Here we search for the biaxial strain in the (110) plane that brings the strain normal to the plane of LiCl (rock salt) to 0.6 %, to within 0.1 %. Each trial is a calculation with LDA in Quantum ESPRESSO 7.5. Only -2, -1, +1 and +2 % are available as settings for the runs, and any answer must be chosen from among them.

A first run at +2 % gives us -1.1 %. Since the result so far is too low and since a crystal that is stretched in a plane usually gets thinner across it, the sensible next step is +1 %. Running it gives -0.6 %. A linear estimate from the last two runs points to roughly -1.4 %. The nearest setting we can use is -1 %, which gives 0.6 %. The result lies within the tolerance, which means the search is finished. Reaching 0.6 % took three runs.

Before moving on, let us collect the runs we have just described in one table, keeping the order in which they were done.

```
strain (%)  normal strain (%)
2                        -1.1
1                        -0.6
-1                        0.6
```